The volume per atom of Hf5Nb3 (Pm) as a function of pressure

At which pressure does the volume per atom of Hf5Nb3 (Pm) reach 18.8 Å³, within 0.1 Å³? This is answered here by calculations with LDA in VASP 6.6.1. For reference, the available settings are 0, 5, 10, 15 and 20 GPa, and no others.

The first run, at 0 GPa, gives 19.4 Å³. The value so far is too high. Since pressure lowers the volume per atom, the next run moves to 5 GPa, which gives 18.8 Å³. With this, the target of 18.8 Å³ is reached within the tolerance, and no further runs are needed.